The runs below search 11 crystals of space group Fddd for one whose mean nearest-neighbour distance is 2.627 Å, allowing 0.040 Å either way. Each run covers one candidate and uses MACE-MPA-0 in MACE.

For every candidate, the mean atomic mass is already known. It is given in the following table.

```
candidate	mean atomic mass (u)
NbSn2	110.1
InHO	43.9
Cs2MnSnTe4	118.7
ScHO	20.7
YHO	35.3
WSi2	80.0
ZrSb2	111.6
LaHO	52.0
Al2Ru	51.7
SiO2	20.0
K2Pd3Te4	100.9
```

Among crystals of space group Fddd, earlier results suggest that a higher mean atomic mass mostly goes with a larger mean nearest-neighbour distance. The search uses this to choose the next candidate.

The search begins with ScHO, which gives 2.027 Å.

Too low, so the next choice is WSi2, whose mean atomic mass is higher (80.0 u). The result is 2.548 Å.

To bring the result up, the search picks a crystal with a higher mean atomic mass: K2Pd3Te4 (100.9 u). It gives 2.905 Å.

The search ends here without a match. Judging by the results so far and by the rule that guided the search, the wanted crystal should have a mean atomic mass between 80.0 u and 100.9 u, but none of the untried candidates lies in that range. The closest result was that of WSi2, at 2.548 Å.